Calculations with r2SCAN in VASP are used to find the biaxial strain in the (001) plane that brings the in-plane stress of Li5GaTeN2 (P4/mmm) to 0.74 GPa, within 0.07 GPa. Calculations can be done at -1, -0.5, +0.5 and +1 % and at no other setting.

The first value, obtained at -0.5 %, is -0.35 GPa. It is known that more stretching needs more tensile stress. With the current value too low, the search continues at +1 %, which yields 0.75 GPa. The result lies close enough to 0.74 GPa, so the search stops after two runs.